### Finding a target minimum direct gap among crystals that contain lead

We look for a crystal with a minimum direct gap of 0.802 eV, allowing 0.080 eV, among 10 crystals that contain lead. One candidate at a time is calculated with r2SCAN+rVV10+SOC in the unnamed plane-wave code. For each candidate, the volume per atom is already known from previous calculations:

| candidate | structure | volume per atom (Å³) |
|---|---|---|
| ZnPbTeSe | R3m | 31.7 |
| ZnPbS2 | P-6m2 | 27.6 |
| CdPbPF | P4/nmm | 19.8 |
| Zn4PbSe5 | R3m | 24.9 |
| PbSe | Cmcm | 28.4 |
| PbSb2O6 | P-31m | 14.5 |
| Zn4PbTe5 | R3m | 31.0 |
| PbBi2Te2S2 | R-3m | 30.1 |
| PbH9C3Cl | P2_1/m | 11.5 |
| PbTiO3 | P4mm | 12.7 |

Earlier data on crystals that contain lead show a tendency that helps here. Those with a larger volume per atom mostly have a smaller minimum direct gap, and the next candidate is chosen accordingly.

1. The first candidate is Zn4PbSe5, with a minimum direct gap of 1.234 eV.
2. Because this is too high, we try ZnPbS2, which has a larger volume per atom (27.6 Å³), and obtain 0.766 eV.

That is within the tolerance of the target, and this crystal is the one we wanted.